Among 15 films with (111) faces, the search looks for one with a work function of 3.838 eV, within 0.070 eV. Each candidate is calculated separately with r2SCAN in the unnamed plane-wave code.

Earlier calculations provide the mean nearest-neighbour distance for the candidates as follows.

\begin{tabular}{lrrr}
\hline
candidate & crystal structure & film & mean nearest-neighbour distance (Å) \\
\hline
CoPt3(111) & Cu3Au type & 11.1 Å & 2.68 \\
Th2Sn3Pb3(111) & – & 11 Å, Sn at the surface & 3.23 \\
Rb2SbCl6(111) & Fm-3m & 17.5 Å & 2.74 \\
CeAl3(111) & Cu3Au type & 14.9 Å & 2.94 \\
Zn2Co3Pt15(111) & – & 11 Å, Zn at the surface & 2.69 \\
Al(111) & fcc & 16.3 Å & 2.82 \\
NbCd3(111) & Cu3Au type & 7.3 Å & 2.97 \\
Th3Y(111) & Cu3Au type & 11.5 Å & 3.46 \\
Th3Na(111) & Cu3Au type & 11.4 Å & 3.41 \\
Al3Sb2(111) & – & 12 Å, Sb at the surface & 2.85 \\
Mg2Sc6O(111) & Fm-3m & 10.4 Å & 2.43 \\
ThTl3(111) & Cu3Au type & 5.5 Å & 3.12 \\
Al2Au(111) & antifluorite & 13.9 Å & 2.58 \\
CoSi2(111) & fluorite & 15.5 Å & 2.29 \\
Cu3Pt(111) & Cu3Au type & 6.5 Å & 2.57 \\
\hline
\end{tabular}

Among films with (111) faces, a larger mean nearest-neighbour distance mostly goes with a smaller work function, according to earlier results. This guides the choice of candidates.

The search starts with CoPt3(111), which gives 5.318 eV. With the value too high, Th3Na(111) follows, with a larger mean nearest-neighbour distance of 3.41 Å. It yields 3.390 eV. Drawing a straight line through the last two results places the target near a mean nearest-neighbour distance of 3.24 Å. Next is Th2Sn3Pb3(111) (3.23 Å), which gives 3.826 eV. That is within the tolerance, which ends the search with this crystal.